### The band gap of crystals of three elements and the choice of one crystal to match a target

Using PBE0+D3(BJ)-ATM in the unnamed code, we calculated the band gap of one candidate at a time, looking among 14 crystals of three elements for a value of 3.34 eV within 0.20 eV. The structures used here had first been relaxed with a different method, PBE. The mean atomic mass of each candidate was already known and was listed in the table below.

```
candidate         mean atomic mass (u)
HfPdSi (Pnma)                      104
SnSe2O6 (P2_1/c)                    41
ScPO4 (I4_1/amd)                    23
Na3CuI4 (R-3m)                      80
Ge3SnC4 (Pm)                        48
Si4SnC5 (R3m)                       29
TiSe2O6 (P2_1/c)                    34
Ge3SnC4 (R-3m)                      48
Na3AuI4 (R-3m)                      97
ScInN2 (Fd-3m)                      47
ZrHfSe4 (P-4m2)                     98
HfSe2O6 (P2_1/c)                    48
AlAgSe2 (I-42d)                     73
ScInN2 (P4/mmm)                     47
```

Among crystals of three elements, earlier results showed that the band gap was mostly smaller where the mean atomic mass was higher. The search followed this trend.

The search started with HfSe2O6. Its band gap was 6.48 eV.

Being too high, the result led to the choice of Na3AuI4, a crystal with a higher mean atomic mass of 97 u, which yielded 3.17 eV.

The value was close enough to 3.34 eV, and the search stopped with this crystal.